# Target band gap among films that contain nitrogen

Target: band gap of 0.37 eV (tolerance 0.04 eV). Candidates: 9 films that contain nitrogen. Method: r2SCAN, the unnamed code, one candidate per run. The mean nearest-neighbour distance of each candidate is known from earlier calculations:

```
candidate       crystal structure    film  mean nearest-neighbour distance (Å)
Sc4AlN5(010)                 Immm   8.9 Å                                2.145
Ta2N(10-11)                 P-31m   6.7 Å                                2.079
WN(11-20)                 WC type   7.1 Å                                2.130
KCSN(010)                    Pbcm   6.6 Å                                1.687
InBPN(11-20)                 P3m1  10.1 Å                                1.769
Zr3TiN2(010)                 Amm2   3.8 Å                                2.147
MgGeN2(11-20)                P3m1  12.8 Å                                1.855
Hf3TiC2N2(110)               P4mm   6.8 Å                                2.169
ScN(001)                rock salt  13.4 Å                                2.205
```

Trend used for selection, valid for films that contain nitrogen: a larger mean nearest-neighbour distance usually goes with a smaller band gap, according to earlier results.

Candidate 1: KCSN(010), result 4.87 eV. Too high. Next candidate with a larger mean nearest-neighbour distance: ScN(001) (2.205 Å), result 0.35 eV. This crystal fits the search, which ends after two runs.